At what biaxial strain in the (0001) plane does the density of MoTe2 (P6_3/mmc) reach 8.01 g/cm³, within 0.02 g/cm³? This is determined by calculations with LDA in CP2K 2026.2. The runs are restricted to the settings -1.5, -0.75, 0, +0.75 and +1.5 %. Intermediate values cannot be computed.

Starting at +0.75 %, the result is 7.76 g/cm³. The value obtained is too low. Physically, stretching a crystal usually lowers its density. The search accordingly proceeds to -0.75 %, with a result of 7.93 g/cm³. Drawing a straight line through the last two results places the target at about -1.46 %. The run is made at -1.5 %, the nearest setting, and gives 8.02 g/cm³. This is within the tolerance, and the search ends here.

All runs described above are listed below in the order in which they were made.

| strain (%) | density (g/cm³) |
|---|---|
| 0.75 | 7.76 |
| -0.75 | 7.93 |
| -1.5 | 8.02 |